To find the biaxial strain in the (010) plane at which Ga3Sb2P (Imm2) attains a density of 5.45 g/cm³, within 0.01 g/cm³, we performed a series of PBEsol calculations with VASP 6.6.1. Since runs are possible only at -3.6, -2.4, -1.2 and 0 %, the answer is restricted to these values.

An initial calculation at 0 % yields 5.27 g/cm³. It is known that stretching a crystal usually lowers its density. As the current result was too low, this pointed to -2.4 % as the next setting, and the run there gave 5.45 g/cm³. This value lies within the tolerance, so the search was complete after two runs.